Take KLuS2 (R-3m). Which pressure gives it a volume per atom of 23.19 Å³, to within 0.04 Å³? We'll find out by running PBEsol in SIESTA. The choices are 0, 0.5, 1 and 2 GPa. Those are the only settings we can run.

Let's begin at 0.5 GPa. We get 23.80 Å³. Right now we are too high. Here is the physics: pressure lowers the volume per atom. That points to 1 GPa. The result is 23.58 Å³. The straight line through the last two results reaches the target near 1.89 GPa. So next is 2 GPa, the closest we have. That gives 23.16 Å³. That is close enough to 23.19 Å³. The search is done after three runs.